The goal is a crystal with a minimum direct gap of 0.71 eV, within 0.07 eV, from among 15 films that contain tin. Each candidate is computed separately using PBEsol in the unnamed plane-wave code.

Values of the mean nearest-neighbour distance from earlier calculations are given below for all candidates.

```json
[
  {"candidate": "Ca2SnO4(100)", "crystal structure": "Pbam", "film": "11.5 Å", "mean nearest-neighbour distance (Å)": 2.1292},
  {"candidate": "ZnSnF6(10-10)", "crystal structure": "R-3", "film": "6.0 Å", "mean nearest-neighbour distance (Å)": 1.9193},
  {"candidate": "Ag2SnTe2Se(010)", "crystal structure": "Cmc2_1", "film": "13.4 Å", "mean nearest-neighbour distance (Å)": 2.6391},
  {"candidate": "Ge2Sn3C(11-20)", "crystal structure": "P3m1", "film": "4.1 Å", "mean nearest-neighbour distance (Å)": 2.3544},
  {"candidate": "ZnBeGeSnP4(100)", "crystal structure": "I-4", "film": "8.1 Å", "mean nearest-neighbour distance (Å)": 2.2767},
  {"candidate": "Ba2Sn3O8(110)", "crystal structure": "C2/m", "film": "5.7 Å", "mean nearest-neighbour distance (Å)": 2.1118},
  {"candidate": "Ag2SnSeS2(100)", "crystal structure": "Cmc2_1", "film": "18.3 Å", "mean nearest-neighbour distance (Å)": 2.4366},
  {"candidate": "TiPtSn2Te8(110)", "crystal structure": "–", "film": "11 Å, Ti at the surface", "mean nearest-neighbour distance (Å)": 2.7081},
  {"candidate": "SnPb3O6(11-20)", "crystal structure": "R-3", "film": "5.9 Å", "mean nearest-neighbour distance (Å)": 2.0901},
  {"candidate": "SnPbO3(110)", "crystal structure": "Cmcm", "film": "9.3 Å", "mean nearest-neighbour distance (Å)": 2.0938},
  {"candidate": "BeSnP2(110)", "crystal structure": "I-42d", "film": "5.7 Å", "mean nearest-neighbour distance (Å)": 2.2176},
  {"candidate": "SrSnS2(010)", "crystal structure": "P2_1/c", "film": "11.7 Å", "mean nearest-neighbour distance (Å)": 2.6864},
  {"candidate": "Si3SnF(100)", "crystal structure": "–", "film": "13 Å, H-capped, F at the surface", "mean nearest-neighbour distance (Å)": 2.1216},
  {"candidate": "Sn2S3(010)", "crystal structure": "Pnma", "film": "7.6 Å", "mean nearest-neighbour distance (Å)": 2.4471},
  {"candidate": "Ge3SnTe2Se2(010)", "crystal structure": "Cm", "film": "6.2 Å", "mean nearest-neighbour distance (Å)": 2.5958}
]
```

The choice is guided by earlier results for films that contain tin. In these, a larger mean nearest-neighbour distance mostly accompanies a smaller minimum direct gap.

1. For the first candidate, Ag2SnTe2Se(010), the calculated minimum direct gap is 0.32 eV.
2. Since the value is too low, the search moves to a smaller mean nearest-neighbour distance. Sn2S3(010), with 2.4471 Å, gives 1.66 eV.
3. The last two results, taken on a straight line, point to a mean nearest-neighbour distance near 2.5832 Å. The next candidate is therefore Ge3SnTe2Se2(010), at 2.5958 Å, which gives 0.68 eV.

This crystal fulfils the condition. The search ends after three runs.